We look for the shear strain between [001] and [010] that brings the mean nearest-neighbour distance of Si9Ge5 (Cm) to 2.4389 Å, allowing a tolerance of 0.0005 Å. The calculations use GFN1-xTB in tblite 0.8.0. Since calculations could be done at 0, +1.2, +2.4 and +3.6 % only, the question must be answered among these values.

Starting at 0 %, we find 2.4417 Å. Starting from the end of the range gave a value that was too high. That leaves settings on one side only. With +2.4 % the result is 2.4354 Å.

A straight line through the last two runs reaches the target at about +1.1 %. The nearest available setting is +1.2 %, which gives 2.4390 Å. That is close enough to 2.4389 Å, and the search stops after three runs.